The aim here is to find the strain along [001] under uniaxial stress at which the mean nearest-neighbour distance of BaGe (Cmcm) equals 3.002 Å to within 0.002 Å. The calculations use PBEsol as implemented in VASP 6.6.1. Calculations are available only at -2, -1, 0, +1 and +2 %.

At +2 %, the starting point, the value is 3.036 Å. It is known that stretching a crystal usually moves its atoms apart. Given a result that is too high, the search continued with 0 %, which gave 3.013 Å. From a linear estimate through the last two points, the target lies at about -1.0 %. The next run therefore uses -1 % and gives 3.001 Å. This satisfies the tolerance around the target 3.002 Å, and the search concludes after three runs.